We ask at which biaxial strain in the (010) plane the in-plane stress of Si2GeC (Cm) reaches -3.81 GPa, within 0.40 GPa, and answer with PBEsol calculations in CP2K 2026.2. Runs are available at -2, -1, +1 and +2 % and at no other setting.

The search begins at +2 %, which gives 4.05 GPa. The value so far is too high. Since more stretching needs more tensile stress, the search moves to -1 %, which gives -2.02 GPa. Drawing a straight line through the last two results places the target near -1.9 %. We take -2 %, the nearest setting we can use, and obtain -3.94 GPa. This is within the tolerance, so the search ends.

The table that follows summarizes the runs above, ordered as we make them.

| strain (%) | in-plane stress (GPa) |
|---|---|
| 2 | 4.05 |
| -1 | -2.02 |
| -2 | -3.94 |